# Setting the biaxial strain in the (001) plane to reach a chosen volume per atom in BaTiO3 (Pm)

We want to find the biaxial strain in the (001) plane at which the volume per atom of BaTiO3 (Pm) reaches 12.911 Å³, within 0.008 Å³. We answer this with calculations using PBEsol in VASP. The runs are limited to 0, +0.5, +1 and +1.5 %.

The first run is at 0 %. It gives 12.813 Å³. It is known that stretching a crystal usually gives it more volume. The current value is too low, so the next setting was +0.5 %. This run gave 12.859 Å³. From the last two runs, a straight line puts the target near +1.07 %. We use +1 %, which is nearest. This gives 12.911 Å³. This result is within the tolerance. The search took three runs in total.